**Finding a crystal with a chosen band gap among crystals that contain fluorine**

In this example we had 10 crystals that contain fluorine and wanted to find one with a band gap of 6.68 eV, within 0.30 eV. We calculated the band gap with revPBE in Elk, one candidate at a time. We did not relax the structures in this step. They had already been relaxed with PBEsol. To guide the search, we used the mean atomic mass, which was already known for all candidates. The table below gives it.

```
candidate  structure  mean atomic mass (u)
Rb2CrF6        Fm-3m                  37.4
BeF2        fluorite                  15.7
AgF        rock salt                  63.4
AlF3       ReO3 type                  21.0
BeF2          P3_121                  15.7
InF3            R-3c                  43.0
ScInF6           R-3                  34.2
K2CrF6         Fm-3m                  27.1
CaF2        fluorite                  26.0
RbKCrF6        F-43m                  32.3
```

Among crystals that contain fluorine, a higher mean atomic mass had mostly gone together with a smaller band gap in earlier results. This pattern helped us decide which candidate to try.

1. We began with AgF and obtained a band gap of 0.00 eV.
2. The result was below the target. We therefore picked Rb2CrF6, with a lower mean atomic mass of 37.4 u, and got 0.00 eV.
3. We were below the target. Following the rule of thumb, we tried BeF2 (fluorite), whose mean atomic mass of 15.7 u is lower. The result was 6.56 eV.

The value lay within the tolerance, so this crystal was the one, and the search was complete after three runs.